**Selection among crystals of space group C2/m of a crystal with a prescribed formation energy**

One of 17 crystals of space group C2/m with a formation energy of -0.36 eV/atom, within a tolerance of 0.07 eV/atom, is sought. The candidates are calculated in turn with r2SCAN, using VASP.

The mean nearest-neighbour distance of each candidate is known from earlier calculations and is listed in the table below.

| candidate | mean nearest-neighbour distance (Å) |
|---|---|
| MoAs2 | 2.54 |
| ZnPb4Te5 | 3.01 |
| Cd4TeSeS2 | 2.75 |
| AlGaSe3 | 2.43 |
| Au2As2P | 2.36 |
| Pb4Te3S | 3.12 |
| VWSi4 | 2.56 |
| Cd6Te2Se3S | 2.80 |
| Y6ScInN8 | 2.39 |
| Sc2AlIn3N6 | 2.18 |
| Pb2TeO5 | 2.01 |
| Nb2S5 | 2.29 |
| Ge3SnSe4 | 2.75 |
| CsRbCu2S4 | 2.51 |
| Ge8Se5S3 | 2.74 |
| Hf5N5O2 | 2.16 |
| Hf2Ta3C5 | 2.25 |

In earlier results for crystals of space group C2/m, the formation energy mostly rises with the mean nearest-neighbour distance, a larger mean nearest-neighbour distance going with a higher formation energy. This trend guides the selection. The search begins with Sc2AlIn3N6, and its formation energy is found to be -0.87 eV/atom. This result is too low, so a crystal with a larger mean nearest-neighbour distance is taken next: AlGaSe3, with a mean nearest-neighbour distance of 2.43 Å. It gives -0.77 eV/atom. A crystal with a larger mean nearest-neighbour distance is needed because the last value is too low. The choice falls on VWSi4 (mean nearest-neighbour distance 2.56 Å), which gives -0.35 eV/atom. This crystal meets the target of -0.36 eV/atom within the tolerance and is thus the one that was sought. The search required three runs.